# Minimum optical phonon frequency of PbO2 (Pbcn) as a function of biaxial strain in the (100) plane

The biaxial strain in the (100) plane is varied until the minimum optical phonon frequency of PbO2 (Pbcn) equals 79.03 cm⁻¹ to within 0.40 cm⁻¹. Each run is a calculation with PBEsol in VASP. Runs can be carried out at -1, 0, +1 and +2 % only.

Starting at 0 %, the value obtained is 77.25 cm⁻¹. As the value is too low and its dependence on the setting is not yet known, the next run is made at +1 %, with the result 77.88 cm⁻¹. Fitting a straight line to the two most recent runs gives an estimate of about +2.8 %. The nearest setting that can be used is +2 %, where the result is 78.82 cm⁻¹. As this lies within the tolerance, the search terminates here.

All runs discussed in this section are collected in the following table, ordered as they were made.

| strain (%) | min. optical phonon at Γ (cm⁻¹) |
|---|---|
| 0 | 77.25 |
| 1 | 77.88 |
| 2 | 78.82 |